### Which of the crystals that contain tungsten has the wanted mean nearest-neighbour distance

Among 13 crystals that contain tungsten, one with a mean nearest-neighbour distance of 2.47 Å, within 0.03 Å, is sought. Calculations with PET-OMAD-S in UPET are run one candidate at a time.

All candidates have a known mean atomic mass. The table gives these values.

<table>
<tr><th>candidate</th><th>structure</th><th>mean atomic mass (u)</th></tr>
<tr><td>AlWN</td><td>P4/nmm</td><td>74.94</td></tr>
<tr><td>Nb6WP5C2</td><td>P3m1</td><td>65.73</td></tr>
<tr><td>WSiGe</td><td>C2/m</td><td>94.85</td></tr>
<tr><td>RuWMo2</td><td>Heusler</td><td>119.20</td></tr>
<tr><td>Mg2CdWO6</td><td>Imm2</td><td>44.09</td></tr>
<tr><td>Ti3WSi4</td><td>Pm</td><td>54.97</td></tr>
<tr><td>NbWMo2</td><td>P2/m</td><td>117.16</td></tr>
<tr><td>WPbSe4</td><td>I4_1/a</td><td>117.82</td></tr>
<tr><td>TaRuW2</td><td>F-43m</td><td>162.43</td></tr>
<tr><td>WMo2</td><td>Cmcm</td><td>125.25</td></tr>
<tr><td>WMoO6</td><td>R-3m</td><td>46.97</td></tr>
<tr><td>W5MoN6</td><td>Imm2</td><td>91.60</td></tr>
<tr><td>RbW</td><td>CsCl type</td><td>134.65</td></tr>
</table>

Among crystals that contain tungsten, a higher mean atomic mass mostly goes with a larger mean nearest-neighbour distance. This follows from earlier results and guides the search. The search begins with WMo2. Its mean nearest-neighbour distance is 2.71 Å. The value exceeds the target. WSiGe, whose mean atomic mass is lower at 94.85 u, is calculated next. It gives 2.61 Å. By a linear estimate, the target needs a mean atomic mass of about 52.29 u. Among the remaining crystals, Ti3WSi4 is closest at 54.97 u. Its result is 2.46 Å. The value fits the target within the tolerance. The search ends after three runs.